Selection of a crystal with a required mean nearest-neighbour distance from crystals that contain silicon

Which of 9 crystals that contain silicon has a mean nearest-neighbour distance of 1.7804 Å, to within 0.0300 Å? Candidates are calculated one after another with revPBE in SIESTA 5.4.2. The table below gives the known mean atomic mass for every candidate.

| candidate | structure | mean atomic mass (u) |
|---|---|---|
| Sr2ZnPdSi6 | Cm | 52 |
| TaSiC2 | P6_3mc | 58 |
| TiPtSi | F222 | 90 |
| Hf2SiPbO8 | I-4m2 | 60 |
| HfTiSi2Ge2 | F222 | 71 |
| In2SiGeO7 | Cm | 40 |
| ZrTi3Si2Ge2 | Pm | 55 |
| HfSiSnO6 | P222_1 | 47 |
| NiPtSiGe | Pmn2_1 | 89 |

For crystals that contain silicon, previous results show a tendency for the mean nearest-neighbour distance to be larger where the mean atomic mass is higher. This is used to guide the search. The first candidate is Hf2SiPbO8, whose mean nearest-neighbour distance comes out as 1.9165 Å. Too high, so ZrTi3Si2Ge2 is tried next, with a lower mean atomic mass of 55 u. Its result is 2.5739 Å. The result for ZrTi3Si2Ge2 runs against the expected trend, moving away from the target. The mean atomic mass therefore offers only partial guidance, and the search continues. With the value too high, In2SiGeO7 is chosen next for its lower mean atomic mass of 40 u. The calculation returns 1.7986 Å. The result is within the tolerance, and the search ends with this crystal.